Matching a wanted formation energy within crystals of three elements

The search covers 12 crystals of three elements. Target: a formation energy of -2.691 eV/atom, within 0.100 eV/atom. Each candidate is calculated in turn, with PBEsol in SIESTA. Earlier calculations supply the mean nearest-neighbour distance for each candidate. The table below gives them.

```
candidate  structure  mean nearest-neighbour distance (Å)
Li6SeC         P-6m2                               2.1993
ScGaO3            Cm                               1.9321
ZnPbS2         P-4m2                               2.4928
Ti3WO8            Cm                               1.9195
Co2RuSi6       P-3m1                               2.2959
GaCuTe2         R-3m                               2.7878
NbWMo2       Heusler                               2.7464
MnFePd2        I-4m2                               2.6468
CuAg3Sn4       P-3m1                               2.7181
Co2AgSn         Pmm2                               2.6535
Li2CdSb      Heusler                               2.9006
Li2AuGe        F-43m                               2.6746
```

Earlier results cover crystals of three elements. In these, the formation energy is mostly higher where the mean nearest-neighbour distance is larger. The search uses this as a guide.

First up: NbWMo2, with a calculated formation energy of -0.109 eV/atom.

Too high. ScGaO3, with a smaller mean nearest-neighbour distance of 1.9321 Å, comes next. It yields -2.728 eV/atom.

This crystal meets the target of -2.691 eV/atom. The search stops.